Goal: the biaxial strain in the (0001) plane where Sc4GeTe7 (P-3m1)'s volume per atom comes to 28.8 Å³, within 0.1 Å³. Calculations are done with vdW-DF-cx in SIESTA. We can run the calculation at -1.6, -0.8, 0, +0.8 and +1.6 % only.

At 0 %, the first run gives 29.1 Å³. At this point the value is too high. The next setting follows from a known fact: stretching a crystal usually gives it more volume. So we take -1.6 %. This gives 28.5 Å³. A straight line through the last two runs reaches the target at about -0.80 %. The nearest available setting is -0.8 %. It gives 28.8 Å³. That is close enough. The search took three runs.